We require a crystal, from 12 crystals that contain silicon, whose volume per atom is 13.9 Å³ (tolerance 0.6 Å³). Each candidate is calculated in turn with VASP at the PBE level.

The following table gives the known mean atomic mass for every candidate.

```
candidate  structure  mean atomic mass (u)
FeSi           Fd-3m                    42
Si4Se3        P6/mmm                    50
Si7Ge           R-3m                    34
Si2Bi2S       I4/mmm                   101
W4Si           Pm-3m                   153
Si4P          I4/mmm                    29
HfIn4SiO6         C2                    63
SiTe3       P6_3/mmc                   103
Si3N2           P4mm                    22
Al2SiF2     P6_3/mmc                    24
MoSi5          P-6m2                    39
SiTe2       fluorite                    94
```

Past results for crystals that contain silicon suggest that a higher mean atomic mass mostly means a larger volume per atom, and this is used to guide the search.

The first candidate is SiTe2, with a volume per atom of 28.0 Å³. The value exceeds the target. We therefore moved to Si3N2, whose mean atomic mass is lower at 22 u, and obtained 12.1 Å³. From the last two results, a linear estimate puts the target at a mean atomic mass of roughly 30 u. Among those left, Si4P is nearest with 29 u. It yielded 16.9 Å³. Being too high, this points towards a lower mean atomic mass. The candidate Al2SiF2, with a mean atomic mass of 24 u, gives 13.7 Å³. This is the crystal sought, and the search ends after four runs.